Search for the pressure that gives Si5Ge (P2/m) a target lattice parameter a

At which pressure does Si5Ge (P2/m) have a lattice parameter a of 6.63 Å? A deviation of up to 0.01 Å is accepted. The search uses PBEsol calculations run in VASP. No runs can be made at settings other than 0, 1, 2 and 3 GPa.

Run 1: 0 GPa. Result: 6.70 Å.

The last result was too high. It follows from physics that pressure usually shortens the lattice parameters. The search accordingly proceeds to 2 GPa. The run gives 6.65 Å.

The last two results define a straight line. It meets the target near 2.8 GPa. The next run is at 3 GPa, the nearest available setting, and gives 6.63 Å.

The tolerance is met. The search concludes with three runs in total.